# Screening crystals that contain titanium for a target formation energy

This search goes through 13 crystals that contain titanium, one at a time, until one shows a formation energy of -0.7196 eV/atom within 0.0500 eV/atom. Method: PBE+D3(BJ) in VASP 6.6.1. Known mean nearest-neighbour distance of the candidates, taken from earlier calculations:

| candidate | mean nearest-neighbour distance (Å) |
|---|---|
| ZrHfTiS6 (R3) | 2.463 |
| Ti2Sn2Te3S5 (Pm) | 2.555 |
| ZrTiSn2Se8 (P2/m) | 2.648 |
| TiTaMo2S8 (P3m1) | 2.420 |
| ZrTiSe4 (P-3m1) | 2.617 |
| Ti2Mo2SeS7 (P3m1) | 2.418 |
| Ti4TeSe6S (P3m1) | 2.535 |
| TiPtTe4 (P2/m) | 2.723 |
| ZrTiI8 (C2) | 2.717 |
| TiPbCl6 (R3) | 2.415 |
| TiSn3Se5S3 (Pm) | 2.588 |
| TiAlO3 (P3m1) | 1.855 |
| ZrTiN2Cl2 (Pmm2) | 2.208 |

Among crystals that contain titanium, a larger mean nearest-neighbour distance has mostly gone with a higher formation energy in earlier results, so that guides which candidate to try.

The first candidate is ZrHfTiS6. Its formation energy comes out as -1.5730 eV/atom. Since the value is too low, TiPtTe4 is tried next for its larger mean nearest-neighbour distance of 2.723 Å. It gives -0.4328 eV/atom. The last two results give a linear estimate of about 2.658 Å for the mean nearest-neighbour distance. Among the remaining crystals ZrTiSn2Se8 is closest, at 2.648 Å. It gives -0.7317 eV/atom. The search ends here, with this crystal as the answer.